A search among crystals that contain niobium for a target formation energy

Among 15 crystals that contain niobium, one with a formation energy of −0.68 eV/atom within 0.10 eV/atom is sought. Candidates are calculated one after the other with WC using SIESTA. Each candidate is listed below together with its mean atomic mass, which is already known.

| candidate | mean atomic mass (u) |
|---|---|
| Nb4P2O (P-6m2) | 64 |
| NbRe3 (Cmmm) | 163 |
| Hf3TiNb2N6 (P-3m1) | 71 |
| ZrNbB4 (P6/mmm) | 38 |
| ZrHf3Nb2N6 (P-3m1) | 75 |
| NbMo3N4 (P2/m) | 55 |
| TaNb2N3 (P-62m) | 68 |
| Ta2NbVO10 (Amm2) | 48 |
| NbO2 (I4_1/amd) | 42 |
| TaNb3Sb4 (Pmm2) | 118 |
| Nb5Ag3 (C2/m) | 99 |
| TaNbAl2O8 (Cm) | 38 |
| Zr2TaNb2N5 (R3m) | 62 |
| Ti2NbSnO8 (Imm2) | 36 |
| Ta2NbC3 (P-3m1) | 82 |

As earlier results for crystals that contain niobium show, those with a higher mean atomic mass mostly have a higher formation energy as well, and this relationship informs the order in which candidates are examined.

As the first candidate, ZrNbB4 is calculated, yielding a formation energy of −0.97 eV/atom. Since the result falls short of the target, the next candidate is chosen with a higher mean atomic mass. This is NbO2, with a mean atomic mass of 42 u, and its calculation yields −2.74 eV/atom. With NbO2, the result diverged from the target in spite of the rule of thumb, which suggests that more than the mean atomic mass is involved. To raise the result, a candidate with a higher mean atomic mass is selected, namely TaNb3Sb4 (118 u). It yields −0.09 eV/atom. The straight line defined by the last two results reaches the target at a mean atomic mass of approximately 101 u. The next calculation is therefore made for Nb5Ag3, whose mean atomic mass of 99 u is closest, and gives 0.30 eV/atom. This departs from the rule of thumb: the result for Nb5Ag3 lies further from the target, so factors other than the mean atomic mass must also play a part. To lower the result, a candidate with a lower mean atomic mass is selected, namely TaNb2N3 (68 u). It yields −1.56 eV/atom. A linear estimate from the last two results puts the target near a mean atomic mass of 83 u. The closest remaining candidate is Ta2NbC3 (82 u), which yields −0.72 eV/atom. The deviation from the target lies within the tolerance. This crystal is accordingly the one sought, found after six runs.